The aim here is to identify, among 8 crystals of space group Pa-3 that contain oxygen, a crystal whose mean nearest-neighbour distance equals 1.7066 Å within 0.0200 Å. Candidates are calculated one after another with SevenNet-l3i5 in SevenNet 0.13.0. The mean atomic mass of each candidate, already known, is listed in the following table.

| candidate | mean atomic mass (u) |
|---|---|
| TaO2 | 71 |
| ZnO2 | 32 |
| ZnN2O6 | 21 |
| SnSe2O6 | 41 |
| SnS2O6 | 31 |
| SnTe2O6 | 52 |
| AlHO2 | 15 |
| MgN2O6 | 16 |

For crystals of space group Pa-3 that contain oxygen, earlier results suggest that a higher mean atomic mass usually accompanies a larger mean nearest-neighbour distance, and the candidates are chosen with this in mind.

The search begins with MgN2O6, whose mean nearest-neighbour distance is calculated to be 1.3573 Å. This result is too low, so a crystal with a higher mean atomic mass is taken next: SnSe2O6, with a mean atomic mass of 41 u. It gives 1.7735 Å. The last two results, joined by a straight line, point to a mean atomic mass of about 37 u. This is best matched among the remaining candidates by ZnO2 (32 u), for which the value is 1.7127 Å. Accordingly, this is the crystal that was looked for, and no further candidates need be examined.